At which biaxial strain in the (11-20) plane does GaN (wurtzite) have a density of 6.08 g/cm³? Tolerance 0.02 g/cm³. Runs use r2SCAN in VASP 6.6.1. We can compute at 0, +1.2, +2.4 and +3.6 % and at no other settings.

First run at +1.2 %: 5.98 g/cm³. 0 % is next, because stretching a crystal usually lowers its density and the value so far is too low. It gives 6.08 g/cm³. This meets the target of 6.08 g/cm³. Done after two runs.